For SiC (R3m), we seek the strain along [1-100] under uniaxial stress that yields a mean nearest-neighbour distance of 1.873 Å to within 0.001 Å, by means of MACE-MPA-0 calculations in MACE. Runs are available exclusively at -3, -2, -1 and 0 %, and no intermediate settings were examined.

An initial run at 0 % yields 1.900 Å. The present value is too high. Because stretching a crystal usually moves its atoms apart, the appropriate next setting is −1 %, and this yields 1.890 Å. From a linear estimate through the last two points, the target should lie at roughly −2.7 %. At −3 %, the closest available setting, we obtain 1.873 Å. This value meets the target within the tolerance, and no further calculations are required.